The question is which of 11 crystals that contain magnesium has a product of resistivity and mean free path of 17.4 ×10⁻¹⁶ Ω m², within 0.3 ×10⁻¹⁶ Ω m². I calculated candidates one at a time using PBEsol in VASP 6.6.1.

From earlier calculations I have the Fermi velocity for every candidate:

| candidate | structure | mean Fermi velocity (×10⁵ m/s) |
|---|---|---|
| Mg2Cd | antifluorite | 9.442 |
| MgAuSn | half-Heusler | 10.091 |
| MgMnBi | half-Heusler | 2.477 |
| Mg2AgAu | Heusler | 12.767 |
| Li2MgPb | Heusler | 8.687 |
| MgAl | Fd-3m | 9.978 |
| MgCuSn | half-Heusler | 10.081 |
| Mg3In | Cu3Au type | 10.415 |
| MgCd | Pmma | 9.668 |
| MgPb | NiAs type | 8.315 |
| MgTl | CsCl type | 13.176 |

I chose the next candidate using a trend from earlier results for crystals that contain magnesium: where the Fermi velocity is higher, the product of resistivity and mean free path is mostly smaller. I started with MgAuSn, which gives 12.1 ×10⁻¹⁶ Ω m². That is too low, so next is a crystal with a lower Fermi velocity: MgPb, with 8.315 ×10⁵ m/s. It gives 10.6 ×10⁻¹⁶ Ω m². For MgPb the value went the wrong way despite its Fermi velocity. The rule of thumb does not hold every time, and I carried on. To bring the value up I chose MgMnBi, with a lower Fermi velocity (2.477 ×10⁵ m/s). It gives 17.3 ×10⁻¹⁶ Ω m². This is the crystal I was looking for, so the search ends here.